### Locating the thickness of a hydrogen-capped film with (111) faces at which Ge (diamond) attains a prescribed band gap

Calculations with PBEsol in CP2K 2026.2 are used to determine the thickness of a hydrogen-capped film with (111) faces at which Ge (diamond) attains a band gap of 0.7 eV, to within 0.1 eV. At our disposal are runs at the settings 6.6, 9.8, 13.1 and 16.4 Å and at no others, and it is within this set that the answer has to be found.

We begin at 13.1 Å, where the calculation gives 0.3 eV.

The value so far lies below the target, but one run alone does not reveal the direction in which to move, so a second is made at 9.8 Å, giving 0.4 eV.

The direction was right but the step too small, so the next run is made further on, at 6.6 Å, and gives 0.7 eV.

The result falls within the tolerance of the target, and the search is complete after three runs.